We are looking for a crystal with a band gap of 4.0 eV, within 0.1 eV, among 12 crystals that contain indium. The band gap of each candidate is calculated with GLLB-SC in GPAW 26.7.0, one by one. The structures themselves were not relaxed in these calculations. That step had been done earlier with PBEsol. What we already know is the mean atomic mass of each crystal:

| candidate | structure | mean atomic mass (u) |
|---|---|---|
| AlGaIn2N4 | Cm | 47.80 |
| Al2GaInN4 | P4/mmm | 36.82 |
| AlIn3P4 | P3m1 | 61.92 |
| Ga3InO6 | R3 | 42.00 |
| In2O3 | R-3 | 55.53 |
| LiInCl4 | R-3m | 43.93 |
| ZnIn2O4 | spinel | 51.29 |
| AlGa2InO6 | R3 | 37.72 |
| Al2GaInN4 | P-42m | 36.82 |
| Al2GaInSbAs3 | P2_1 | 73.13 |
| LiInO2 | I4_1/amd | 38.44 |
| AlGaIn2O6 | R3 | 42.23 |

Earlier results for crystals that contain indium offer a useful guide: those with a higher mean atomic mass mostly have a smaller band gap.

Ga3InO6 goes first, and its band gap comes out at 4.2 eV. The value lies above the target. A crystal with a higher mean atomic mass should help, so LiInCl4 (43.93 u) is next, giving 4.0 eV. With this result, the search is over: this is the crystal we wanted, found after two runs.